We look for the biaxial strain in its plane that brings the mean nearest-neighbour distance of Sb2Te2Se (single layer) to 3.0331 Å, allowing a deviation of 0.0008 Å. The runs are PBE calculations carried out in CP2K 2026.2. Calculations are available only at -0.5, 0, +0.5 and +1 %, so the answer has to be chosen from among these settings.

We begin at 0 % and obtain 3.0232 Å.

The result up to now is too low. It is known that stretching a crystal usually moves its atoms apart, so the setting should be changed in that sense, and we therefore try +0.5 %, obtaining 3.0283 Å.

A linear estimate based on the last two runs gives about +0.97 %. The nearest possible setting, +1 %, yields 3.0336 Å.

That is close enough to the target, and the search is complete after three runs.